**Picking from crystals of space group I-42d by lattice parameter a**

The question now is which of 12 crystals of space group I-42d has a lattice parameter a of 5.83 Å, to within 0.02 Å. I calculate the lattice parameter a with r2SCAN+D4 in the unnamed code, one candidate at a time.

Each candidate comes with a known mean atomic mass, given in this table.

<table>
<tr><th>candidate</th><th>mean atomic mass (u)</th></tr>
<tr><td>InAgSe2</td><td>95.16</td></tr>
<tr><td>GaAlP2</td><td>39.66</td></tr>
<tr><td>LiGaS2</td><td>35.20</td></tr>
<tr><td>Mg2SeS</td><td>39.91</td></tr>
<tr><td>LiInSe2</td><td>69.93</td></tr>
<tr><td>CdSiBi2</td><td>139.61</td></tr>
<tr><td>GaAuS2</td><td>82.70</td></tr>
<tr><td>LiGaSe2</td><td>58.65</td></tr>
<tr><td>Ga2SiS</td><td>49.90</td></tr>
<tr><td>LiAlSe2</td><td>47.97</td></tr>
<tr><td>Cd2SeS</td><td>83.96</td></tr>
<tr><td>AlAgSe2</td><td>73.20</td></tr>
</table>

I rely on a pattern seen earlier for crystals of space group I-42d: those with a higher mean atomic mass mostly show a larger lattice parameter a. The first candidate is LiGaS2. It gives 5.54 Å. Since the value lies below the target, I choose a crystal with a higher mean atomic mass. This is LiGaSe2 (58.65 u), which gives 5.84 Å. That meets the target 5.83 Å within the tolerance, so the search ends with this crystal.